Finding among crystals of three elements a crystal with a target cohesive energy

Using AFQMC in the unnamed code with VASP 6.6.1, we calculated the cohesive energy of one candidate at a time, looking among 11 crystals of three elements for a value of 3.80 eV/atom within 0.06 eV/atom. The structures used here had first been relaxed with a different method, HSE06. The mean atomic mass of each candidate was already known and was listed in the table below.

\begin{tabular}{lrr}
\hline
candidate & structure & mean atomic mass (u) \\
\hline
LiBS2 & I-42d & 20 \\
CdCN2 & R-3m & 38 \\
ZnGeP2 & P-4m2 & 50 \\
BeGeN2 & I-42d & 27 \\
BaSrO4 & Cmmm & 48 \\
GaAgO2 & R-3m & 52 \\
AlAgO2 & R-3m & 42 \\
ZnCN2 & R-3m & 26 \\
Si6GeC5 & P31m & 25 \\
HgCN2 & R-3m & 60 \\
MgGeN2 & R-3m & 31 \\
\hline
\end{tabular}

Earlier data on crystals of three elements showed a higher mean atomic mass mostly paired with a lower cohesive energy. The next candidate was chosen with this in mind.

A first run was made for LiBS2, giving 4.38 eV/atom. Since the last result was too high, a candidate with a higher mean atomic mass was taken. For MgGeN2 (31 u), 3.77 eV/atom was obtained. This crystal fell within the tolerance, so the search was complete after two runs.